Which of 16 crystals that contain gallium has a maximum zone-centre phonon frequency without LO shift of 303.0 cm⁻¹, to within 20.0 cm⁻¹? Candidates are calculated one after another with MACE-MPA-0 in MACE. Earlier calculations provide the bulk modulus for every candidate, as given in the following table.

| candidate | structure | bulk modulus (GPa) |
|---|---|---|
| AlGa3Au4O8 | P-3m1 | 141 |
| Ga2CO | P-6m2 | 163 |
| GaCu2BiO4 | P-3m1 | 102 |
| TaGaGeC | P3m1 | 86 |
| Ga2InSbAs2 | I-4m2 | 51 |
| La2ZnGaNi8 | P-6m2 | 121 |
| NbVGa6 | C2/m | 124 |
| GaIn2BiSb2 | Imm2 | 40 |
| LuGaO3 | cubic perovskite | 196 |
| Sc3AlGaN5 | R3m | 212 |
| YSc3Ga2N6 | Cm | 112 |
| Ga3InSb2P2 | Pm | 54 |
| Li3Ga2Ag3 | P-6m2 | 52 |
| Ti6GaPb | Pm-3 | 105 |
| GaIn2SbAs2 | I-4m2 | 49 |
| Sc3GaO | Pm-3m | 105 |

In earlier results for crystals that contain gallium, those with a higher bulk modulus have, for the most part, a higher maximum zone-centre phonon frequency without LO shift. The selection of candidates takes this into account. The first candidate is GaCu2BiO4, whose maximum zone-centre phonon frequency without LO shift comes out as 627.9 cm⁻¹. With the value too high, GaIn2BiSb2 is chosen next for its lower bulk modulus of 40 GPa. The calculation returns 184.8 cm⁻¹. The straight line defined by the last two results meets the target at a bulk modulus of approximately 57 GPa. The next calculation is therefore for Ga3InSb2P2, whose bulk modulus of 54 GPa is the closest available, and it gives 312.0 cm⁻¹. The result is within the tolerance, and the search ends with this crystal.